## Finding the pressure that gives LaFeAsO (P4/nmm) a chosen volume per atom

Suppose we need the volume per atom of LaFeAsO (P4/nmm) to be 15.667 Å³, within 0.100 Å³. We find the pressure that achieves this by calculating with PBEsol in Quantum ESPRESSO 7.5 at one setting after another. Runs were not possible at arbitrary settings. We could use 0, 4, 8, 12 and 16 GPa and no others.

A first run at 0 GPa returns 16.733 Å³. The result so far is too high. Since pressure lowers the volume per atom, the next setting should lie on the side that corrects this, so we ran 8 GPa, which gave 15.640 Å³. This result meets the target within the tolerance, so we stopped the search at this point. If we interpolate between the runs, the setting for exactly 15.667 Å³ comes out at about 7.80 GPa.